To locate the pressure at which GaAgTe2 (I-42d) attains a lattice parameter c of 12.04 Å within 0.01 Å, we performed r2SCAN calculations in VASP 6.6.1 at several settings. Within the present set of calculations, the setting can take only the values 0, 0.5, 1 and 2 GPa, and values in between are not accessible.

We begin at 0 GPa, where the calculation yields 12.14 Å.

As the current result is too high and pressure usually shortens the lattice parameters, the search continues on the side this indicates, with 0.5 GPa. That run gives 12.09 Å.

The linear estimate from the last two runs places the target at roughly 1.00 GPa, so the next run is made at 1 GPa, the nearest setting available. It gives 12.04 Å.

That is close enough to the target, so the search stops at this point, having taken three runs.

All calculations made in the course of this search appear in the table below, in the order in which they were run.

| pressure (GPa) | c (Å) |
|---|---|
| 0 | 12.14 |
| 0.5 | 12.09 |
| 1 | 12.04 |